For SrCaAl2O6 (P4/mmm), I determine with PBE calculations in VASP the pressure at which the volume per atom comes to 10.528 Å³ within 0.030 Å³. Only the settings 0, 3, 6 and 9 GPa could be computed, so the answer has to be chosen from among them.

At 0 GPa, the first calculation yields 10.928 Å³. At this point my result was too high. It is known that pressure lowers the volume per atom, so the next setting I chose was 6 GPa, and it yielded 10.541 Å³. The result agrees with 10.528 Å³ within the tolerance, which concluded the search. In total I made two runs.